At which biaxial strain in the (001) plane does the volume per atom of Mg3MnTe4 (P-4m2) reach 34.538 Å³, within 0.020 Å³? Calculations with MACE-MPA-0 in MACE answer this. Only the settings 0, +0.75, +1.5 and +2.25 % are available for runs.

At +0.75 %, the first run yields 34.264 Å³. Here the value is too low, and stretching a crystal usually gives it more volume. This points to +2.25 % as the next setting, which yields 34.531 Å³. This is close enough to the target to fall within the tolerance, and the search finishes with two runs.